Goal: a band gap of 1.86 eV ± 0.10 eV among 11 crystals that contain germanium. Candidates are calculated one by one (optB88-vdW, CP2K). Each structure was first relaxed with PBE. Candidates with their known mean atomic mass:

```
candidate,structure,mean atomic mass (u)
Ti2Pt2SiGe,P-4m2,97.8
GeSn2Te3,P-3m1,115.5
Si3Ge3N8,R3,29.6
Pt2SiGe,Pmc2_1,122.7
Ti2Ta2Si3Ge,Pm,76.8
CaPd2Ge2,I4/mmm,79.6
TiGe2O6,C2,32.1
In2Ge2O7,C2/m,44.3
ZrHfGe2,Pmmn,103.7
SiGe5N8,I-4,35.9
La2AlPt4Si2Ge,P2_1/m,121.4
```

The choice is guided by earlier results for crystals that contain germanium: a higher mean atomic mass mostly means a smaller band gap.

First: La2AlPt4Si2Ge, giving 0.00 eV. Too low, hence CaPd2Ge2, with mean atomic mass 79.6 u, which is lower. It gives 0.00 eV. Below the target, so a lower mean atomic mass is needed: Si3Ge3N8, at 29.6 u, gives 2.89 eV. By a straight line through the last two results, the target lies at a mean atomic mass of about 47.4 u, so In2Ge2O7 (44.3 u) is next: 1.72 eV. A linear estimate places the target near a mean atomic mass of 42.5 u. Of the remaining candidates, SiGe5N8 (35.9 u) is closest and yields 1.92 eV. So this crystal is the one sought.